# Target maximum zone-centre phonon frequency without LO shift for MgTe3 (P-42_1m): a search over biaxial strain in the (001) plane

The aim of this search is to find the biaxial strain in the (001) plane at which the maximum zone-centre phonon frequency without LO shift of MgTe3 (P-42_1m) reaches 239.33 cm⁻¹, within 2.00 cm⁻¹. Each setting is checked by a calculation with PBEsol in the unnamed code. Runs are possible only at the following settings: -3, -2, -1 and 0 %.

The search begins at 0 %, where the calculation gives 234.60 cm⁻¹.

With the starting setting at the edge of what is available and its result below the target, the search can only proceed in one direction. It moves to -1 %, where the calculation returns 244.22 cm⁻¹.

Between -1 % and 0 %, two neighbouring settings, the result crosses the target of 239.33 cm⁻¹, although neither run lands within the tolerance. The workflow reports 0 % as the closest, with 234.60 cm⁻¹, and notes that interpolating linearly between the two results gives about -0.5 %.